# Minimum direct gap of BaZr2PbO6 (Amm2) as a function of pressure

For BaZr2PbO6 (Amm2), the minimum direct gap depends on pressure. Which value gives 4.357 eV, within 0.006 eV? r2SCAN calculations in VASP decide. For this search, the available settings are 0, 3, 6, 9 and 12 GPa. Values in between cannot be calculated.

We start at 0 GPa. The result is 4.312 eV. The first run used the setting at one end of the range. Its result was too low. Only settings on one side remain, so 6 GPa comes next. It gives 4.386 eV. By a straight line through the last two points, the target lies at about 3.6 GPa. The run at 3 GPa, the nearest setting, gives 4.354 eV. It meets the tolerance. In total the search took three runs.